Searching crystals that contain germanium for a chosen band gap

Task: among 16 crystals that contain germanium, find one whose band gap is 3.786 eV, within 0.200 eV. The band gap comes from vdW-DF-cx calculations in SIESTA, done one at a time. The mean atomic mass is already known for every candidate:

| candidate | structure | mean atomic mass (u) |
|---|---|---|
| CuGeO2 | Cm | 42.04 |
| Ti2GeO6 | C222 | 29.37 |
| GaGe | zinc blende | 71.18 |
| MgGeO3 | Cmcm | 28.99 |
| Pt3IrSi2Ge2 | Pm | 122.36 |
| GeSnO4 | P2_1/c | 42.56 |
| CdGeP2 | I-42d | 61.75 |
| TaVSi2Ge2 | C2 | 72.22 |
| MgGeP2 | Pna2_1 | 39.72 |
| NiPtGe2 | P2_1/m | 99.76 |
| TiCo6Si2Ge4 | P-6m2 | 57.55 |
| GeC2O6 | C2 | 21.41 |
| PtGe | NiAs type | 133.86 |
| Ge3N4 | I-43d | 39.13 |
| GeSnSe2 | Cm | 87.32 |
| GeO2 | P4_32_12 | 34.88 |

In crystals that contain germanium, as earlier results show, the band gap mostly falls as the mean atomic mass rises: a higher mean atomic mass goes with a smaller band gap. This guides the search.

The first calculation, for GeSnO4, gives 0.487 eV. Since the value is too low, GeC2O6 is chosen next for its lower mean atomic mass, 21.41 u. It gives 3.871 eV. This crystal meets the target, which ends the search after two runs.